This brief looks for the biaxial strain in the (0001) plane at which CdSnO3 (R32) has a maximum zone-centre phonon frequency without LO shift of 626.6 cm⁻¹, to within 3.0 cm⁻¹. The calculations use PBEsol and are run with the unnamed plane-wave code. For reference, the available settings are -3, -1.5, 0, +1.5 and +3 %, and no others.

A first run is made at 0 %. The result is 613.9 cm⁻¹. With the value too low and only one point so far, we add a run at -1.5 %, which gives 628.7 cm⁻¹. The value is now close enough to 626.6 cm⁻¹, and the search ends after two runs.